The band gap of 10 crystals of space group P6_3/mmc is calculated one candidate at a time, with LDA in GPAW 26.7.0, until one reaches 0.818 eV within 0.070 eV. Each candidate is listed with its known mean atomic mass:

| candidate | mean atomic mass (u) |
|---|---|
| ScInO3 | 41.6 |
| AuSiB | 78.6 |
| ScInSe3 | 79.3 |
| BaAuAs | 136.4 |
| BaAuP | 121.8 |
| BaAuSb | 152.0 |
| Li3Sb | 35.6 |
| LiNbO2 | 33.0 |
| Na3Sb | 47.7 |
| Al2Re | 80.1 |

Earlier results for crystals of space group P6_3/mmc show that a higher mean atomic mass mostly goes with a smaller band gap. This guides the choice of candidates.

Starting with ScInO3 gives a band gap of 2.552 eV.

This is too high, so the next candidate has a higher mean atomic mass: BaAuP, with 121.8 u. It gives 0.000 eV.

The result lies below the target, so Al2Re is tried next, as its mean atomic mass is lower (80.1 u). It gives 0.000 eV.

The value falls short of the target, so the next candidate has a lower mean atomic mass. AuSiB, at 78.6 u, gives 0.000 eV.

The value lies below the target, so Na3Sb is chosen for its lower mean atomic mass, 47.7 u. It yields 0.508 eV.

The search found no match. By the results and the search rule, the wanted crystal should have a mean atomic mass from 41.6 u to 47.7 u, and no untried candidate lies in that range. The closest result was 0.508 eV, for Na3Sb.